The question here is which pressure sets the lattice parameter a of RuS2 (Pa-3) to 5.60 Å, within 0.01 Å, and we answer it with r2SCAN calculations in VASP. The available settings are 0, 3, 6 and 9 GPa, and no others.

At 0 GPa, the first run yields 5.63 Å.

So far the result is too high, and pressure usually shortens the lattice parameters. The search therefore continues with 3 GPa and obtains 5.60 Å.

With this value inside the tolerance, no further run is needed.